At which biaxial strain in the (100) plane does the Fermi velocity of TiNbN2 (P4/mmm) come to 7.78 ×10⁵ m/s, to within 0.02 ×10⁵ m/s? Calculations with PBEsol in GPAW 26.7.0 are used to answer this. Calculations are available only at the following settings: -2, -1, 0, +1 and +2 %.

A first calculation at 0 % returns 8.04 ×10⁵ m/s. The result lies above the target. To establish the direction of the trend, a second run is performed at −2 %, with the result 8.13 ×10⁵ m/s. Since the value moved away from the target, the next setting, +1 %, is chosen on the other side. The result is 7.96 ×10⁵ m/s. The direction of the last step was correct, but its size was too small. Continuing in the same direction, the run at +2 % gives 7.79 ×10⁵ m/s. This is close enough to the target of 7.78 ×10⁵ m/s to satisfy the tolerance. The search therefore ends, having required four runs.